Which of 9 films that contain thallium has an ionisation energy of 6.9 eV, within 0.1 eV? We calculate the ionisation energy of one candidate at a time with PBEsol in the unnamed plane-wave code.

The table below shows the mean nearest-neighbour distance of every candidate, taken from earlier calculations.

| candidate | crystal structure | film | mean nearest-neighbour distance (Å) |
|---|---|---|---|
| InTlI2(010) | – | 12 Å, Tl at the surface | 3.23 |
| Lu2Tl5Bi3Te10(11-20) | – | 11 Å, Lu at the surface | 3.05 |
| VTlO3(010) | Pbcm | 16.4 Å | 1.89 |
| ScTlS2(11-20) | P6_3/mmc | 5.6 Å | 2.58 |
| Sc2Tl5Bi3Te10(11-20) | – | 11 Å, Sc at the surface | 3.00 |
| In2TlP3(11-20) | P3m1 | 8.4 Å | 2.53 |
| TlBiTe2(11-20) | R-3m | 9.0 Å | 3.01 |
| InTlS2(100) | I4/mcm | 7.7 Å | 2.66 |
| TlBi(110) | zinc blende | 4.8 Å | 2.94 |

For films that contain thallium, earlier results link the two properties in opposite directions: where the mean nearest-neighbour distance is larger, the ionisation energy is mostly lower. That pattern steers the search. The first candidate is In2TlP3(11-20), and its ionisation energy comes out at 5.1 eV. The result falls short. The next candidate, VTlO3(010), has a smaller mean nearest-neighbour distance of 1.89 Å and yields 6.9 eV. This crystal fits the target, and the search finishes after two runs.